To find the biaxial strain in the (100) plane at which TiCo2Ni (P4/mmm) has a volume per atom of 11.21 Å³ within 0.02 Å³, runs at several settings are calculated with PBEsol in VASP 6.6.1. Calculations are available only at -1.6, -0.8, 0, +0.8 and +1.6 %.

A first run at +1.6 % yields 11.29 Å³. The value found up to this point is too high. Stretching a crystal usually gives it more volume, so the search moves to +0.8 %, where the result is 11.22 Å³. Since the value is now within the tolerance, no further runs are needed. The search took two runs in all.